Target minimum direct gap for AlGa3P4 (R3m): a search over the pressure

This section describes how I searched for the pressure at which the minimum direct gap of AlGa3P4 (R3m) equals 1.828 eV within 0.010 eV, with calculations at the PBE level in Quantum ESPRESSO 7.5. Only 0, 1.5, 3, 4.5 and 6 GPa can be used as settings.

At 0 GPa, the first calculation yields 1.665 eV.

The value from the first run, taken at an end of the range, was too low. The settings left to try all lie on the same side of it. Of these, 1.5 GPa is next, with a result of 1.723 eV.

A linear estimate from the last two points gives about 4.2 GPa, so I chose the nearest available setting, 4.5 GPa. This yields 1.826 eV.

This is within the tolerance of the target, so I stopped the search here.